We look for the pressure at which the mean nearest-neighbour distance of In3Cu2Ag5 (Pm) reaches 2.6830 Å within 0.0020 Å, and answer this with r2SCAN calculations in the unnamed code. The available settings are 0, 1.5, 3 and 6 GPa, and no others.

Our first run uses 0 GPa and returns 2.7289 Å. The current result is too high. It is known that pressure usually brings the atoms closer together. The search accordingly steps to 1.5 GPa, where the value becomes 2.7180 Å. A straight line through the last two runs reaches the target at about 6.3 GPa. The nearest available setting is 6 GPa, and it gives 2.6843 Å. This lies within the tolerance of the target, so the search ends.